**Determination of the pressure at which YNbO4 (Cmmm) attains a specified volume per atom**

Calculations with LDA, carried out in SIESTA, were used to determine the pressure at which the volume per atom of YNbO4 (Cmmm) equals 12.546 Å³ within 0.010 Å³. The search is restricted to the computed settings, namely 0, 1.5, 3 and 4.5 GPa.

The search begins at 0 GPa, where the result is 12.829 Å³. As pressure lowers the volume per atom, and the value obtained so far was too high, the search continued with 3 GPa. The result was 12.638 Å³. A linear estimate from the last two results places the target near 4.4 GPa. The closest setting, 4.5 GPa, gives 12.548 Å³. The result is close enough to 12.546 Å³, so no further runs are needed. The search took three runs.

A complete list of the runs described above follows, arranged in the order of execution.

| pressure (GPa) | volume per atom (Å³) |
|---|---|
| 0 | 12.829 |
| 3 | 12.638 |
| 4.5 | 12.548 |